## Which of the films that contain strontium has the surface energy we are after?

Which of 10 films that contain strontium has a surface energy of 0.91 J/m², within 0.02 J/m²? To find out, we calculate the surface energy with PBE in GPAW, one candidate at a time. We can start from earlier results, which give the following values of mean nearest-neighbour distance for the candidates.

<table>
<tr><th>candidate</th><th>crystal structure</th><th>film</th><th>mean nearest-neighbour distance (Å)</th></tr>
<tr><td>Sr3Ca(111)</td><td>Cu3Au type</td><td>13.6 Å</td><td>4.0614</td></tr>
<tr><td>Sr2NF(11-20)</td><td>R-3m</td><td>5.7 Å</td><td>2.4765</td></tr>
<tr><td>Sr2ZrTiO6(100)</td><td>I4/m</td><td>11.4 Å</td><td>2.0587</td></tr>
<tr><td>SrCo2As2(101)</td><td>I4/mmm</td><td>11.3 Å</td><td>2.4576</td></tr>
<tr><td>SrAg4As2(10-11)</td><td>R-3m</td><td>7.9 Å</td><td>2.6993</td></tr>
<tr><td>Sr2Ge(110)</td><td>Pnma</td><td>8.8 Å</td><td>3.1230</td></tr>
<tr><td>SrZn2As2(11-20)</td><td>P-3m1</td><td>8.5 Å</td><td>2.6247</td></tr>
<tr><td>Sr2ZnPdSi6(010)</td><td>Cm</td><td>6.6 Å</td><td>2.6202</td></tr>
<tr><td>SrSi(001)</td><td>Cmcm</td><td>8.1 Å</td><td>2.8289</td></tr>
<tr><td>SrCaGe(001)</td><td>Pnma</td><td>13.8 Å</td><td>3.0885</td></tr>
</table>

Previous results give us a rule of thumb for films that contain strontium. When their mean nearest-neighbour distance is larger, their surface energy is mostly lower, and this guides the choice.

Our first calculation, for Sr2ZnPdSi6(010), gives 0.70 J/m². The value lies below the target. A crystal with a smaller mean nearest-neighbour distance should help, so Sr2ZrTiO6(100) (2.0587 Å) is next, giving 0.94 J/m². That is too high, so the next pick has a larger mean nearest-neighbour distance: SrCo2As2(101), at 2.4576 Å. It gives 0.90 J/m². This is the crystal we were looking for.